The search covers 9 films with (110) faces for a surface energy of 0.601 J/m² ± 0.060 J/m². Each candidate is calculated separately with LDA in VASP.

The candidates and their mean nearest-neighbour distances, from earlier calculations:

```json
[
  {"candidate": "AlNi(110)", "crystal structure": "CsCl type", "film": "12.0 Å", "mean nearest-neighbour distance (Å)": 2.4241},
  {"candidate": "ScInN2(110)", "crystal structure": "P4/mmm", "film": "11.3 Å", "mean nearest-neighbour distance (Å)": 2.2138},
  {"candidate": "VN(110)", "crystal structure": "zinc blende", "film": "10.8 Å", "mean nearest-neighbour distance (Å)": 1.8439},
  {"candidate": "InAlN2(110)", "crystal structure": "I-42d", "film": "4.9 Å", "mean nearest-neighbour distance (Å)": 1.8751},
  {"candidate": "HgPd(110)", "crystal structure": "P4/mmm", "film": "6.3 Å", "mean nearest-neighbour distance (Å)": 2.7594},
  {"candidate": "AlAs(110)", "crystal structure": "zinc blende", "film": "8.1 Å", "mean nearest-neighbour distance (Å)": 2.4219},
  {"candidate": "Li(110)", "crystal structure": "fcc", "film": "10.7 Å", "mean nearest-neighbour distance (Å)": 2.9670},
  {"candidate": "LaLuN2(110)", "crystal structure": "P4/mmm", "film": "7.5 Å", "mean nearest-neighbour distance (Å)": 2.3482},
  {"candidate": "BN(110)", "crystal structure": "zinc blende", "film": "5.1 Å", "mean nearest-neighbour distance (Å)": 1.4730}
]
```

Among films with (110) faces, a larger mean nearest-neighbour distance has mostly gone with a lower surface energy in earlier results. The search uses this to choose candidates.

BN(110) is calculated first and gives 3.382 J/m².

The value is too high. Li(110), whose mean nearest-neighbour distance is larger at 2.9670 Å, gives 0.590 J/m².

Li(110) meets the target with 0.590 J/m², after two runs.